We want the volume per atom of LiAgS (Cmcm) to come to 16.643 Å³, within 0.040 Å³, and ask which biaxial strain in the (010) plane achieves this. The answer comes from LDA calculations in Quantum ESPRESSO. Only the settings -2, -1, 0, +1 and +2 % are open to calculation, and no values in between can be tried.

We begin at 0 % and obtain 17.111 Å³.

So far the value is too high. Physics gives a clear hint here: stretching a crystal usually gives it more volume. Following that hint, we move to −2 % and obtain 16.654 Å³. The search is finished, since this value is close enough to 16.643 Å³. It took two runs.